## Worked example: which of the sheets that contain platinum has the wanted band gap

Problem: which of 12 sheets that contain platinum has a band gap of 1.38 eV, within 0.05 eV? We calculate the band gap one candidate at a time, with PBE+D3(BJ) in VASP. Before starting, we collect the mean nearest-neighbour distance of each candidate. These results come from earlier calculations and appear in the table below.

| candidate | form | mean nearest-neighbour distance (Å) |
|---|---|---|
| PtAsBr | 2 layers | 2.547 |
| ZrPtTe2Se2 | single layer | 2.622 |
| PtSiTeSe2S | 2 layers | 2.435 |
| NiPtSe2 | turned 180°, Se over Se | 2.376 |
| PtO2 | 4 layers | 2.045 |
| PtPBr | 2 layers | 2.479 |
| HfPtTe2Se2 | 2 layers | 2.614 |
| PtPI | 2 layers | 2.551 |
| Pt2SnSe5S | 2 layers | 2.505 |
| Pt2Te2SeS | 2 layers | 2.575 |
| PdPtS4 | single layer | 2.386 |
| PtTe | 2 layers | 2.609 |

Earlier results give us a guide for sheets that contain platinum. In them, the mean nearest-neighbour distance and the band gap mostly move in opposite directions. So a larger mean nearest-neighbour distance points to a smaller band gap. Step 1: calculate PtTe. The result is 0.00 eV. This is too low. So we choose a crystal with a smaller mean nearest-neighbour distance: PtO2, with 2.045 Å. It gives 1.38 eV. That is close enough to 1.38 eV. This crystal is our answer.